Searching crystals of space group Amm2 that contain germanium for a target maximum zone-centre phonon frequency without LO shift

The question here is which of 9 crystals of space group Amm2 that contain germanium has a maximum zone-centre phonon frequency without LO shift of 368 cm⁻¹, within 20 cm⁻¹. We calculate the maximum zone-centre phonon frequency without LO shift one candidate at a time, with PBE in GPAW 26.7.0.

For every candidate the mean atomic mass is known in advance, as shown here.

| candidate | mean atomic mass (u) |
|---|---|
| SiGe7 | 67.1 |
| Si3Ge4Sn | 61.7 |
| Ge7Sn | 78.4 |
| Ge5C3 | 49.9 |
| ZrSiGe2 | 66.1 |
| GeSnO3 | 47.9 |
| TiTaGe2 | 93.5 |
| ZrTiGe2O6 | 38.0 |
| SiGe | 50.4 |

For crystals of space group Amm2 that contain germanium, earlier calculations suggest that as mean atomic mass rises, maximum zone-centre phonon frequency without LO shift tends to fall. The choice of the next candidate follows this trend. For ZrTiGe2O6, the first candidate, we get 716 cm⁻¹. Above target. Going to a higher mean atomic mass, we calculate SiGe7 (67.1 u) and get 365 cm⁻¹. This is the crystal we were looking for, and the search ends here.